## Searching crystals that contain copper for a crystal with the wanted minimum direct gap

Which of 10 crystals that contain copper has a minimum direct gap of 0.15 eV, to within 0.03 eV? I answer it with PBE+D3(BJ) in VASP 6.6.1, one candidate after another. Before these calculations, PBEsol serves to relax the crystal structures.

I start from the known mean atomic mass of the candidates, listed here.

\begin{tabular}{lrr}
\hline
candidate & structure & mean atomic mass (u) \\
\hline
CuCl & wurtzite & 49.50 \\
Na3Cu5O4 & Cm & 37.56 \\
KCuH2O2 & Pm & 22.78 \\
InCuO2 & R-3m & 52.59 \\
Cu5BrCl4 & I4/mmm & 53.94 \\
GaCuSe2 & I-42d & 72.80 \\
LiCuS2 & Pnnm & 33.65 \\
Tl3Cu5O4 & Cm & 82.91 \\
Cu2ZnSnS4 & I-4 & 54.93 \\
Cu2IBr & P3m1 & 83.47 \\
\hline
\end{tabular}

I let earlier results for crystals that contain copper guide the choice. In those, the minimum direct gap is mostly smaller where the mean atomic mass is higher. First comes Cu2ZnSnS4. Its minimum direct gap is 0.21 eV. That is too high, so I take a crystal with a higher mean atomic mass next: GaCuSe2, whose mean atomic mass is 72.80 u. It gives 0.16 eV. That is within the tolerance, so this is the crystal the search was for.